From a pool of 13 crystals that contain dysprosium, one candidate at a time is calculated with PBE in VASP, with the goal of finding a net spin moment per atom outside the frozen 4f shells of 0.84 μB to within 0.04 μB. Earlier calculations provide the volume per atom for every candidate, as summarised in the following table.

```
candidate     structure  volume per atom (Å³)
Dy3GaCoS7          P6_3                 20.19
Dy11V4Hg9          Cmmm                 24.66
Dy8MnAl3         P6_3mc                 25.83
DyGa4Fe6Au2        Immm                 14.87
Dy2FeRh2Sn5      Cmc2_1                 21.22
Dy3Fe6Si2         Im-3m                 15.54
Dy6Al8Ga8Fe7     I4/mmm                 16.85
Dy4InNi2Ge4        C2/m                 19.98
Dy2In3Co2          Pnma                 20.59
DyMn6Si2Ge4      P6/mmm                 14.11
DyMn6Ge2Sn4      P6/mmm                 16.58
Dy3Fe2Si7          Cmmm                 16.74
SrDy2MnS5        I4/mcm                 21.77
```

Among crystals that contain dysprosium, previous calculations show that a larger volume per atom generally accompanies a smaller net spin moment per atom outside the frozen 4f shells. The selection is informed by this correlation.

We begin with Dy3Fe2Si7, for which the net spin moment per atom outside the frozen 4f shells is 0.00 μB. The result is below the target, so DyMn6Si2Ge4, with a smaller volume per atom of 14.11 Å³, is calculated next and gives 0.86 μB. As this matches the target within the tolerance, the crystal sought has been found and the search terminates.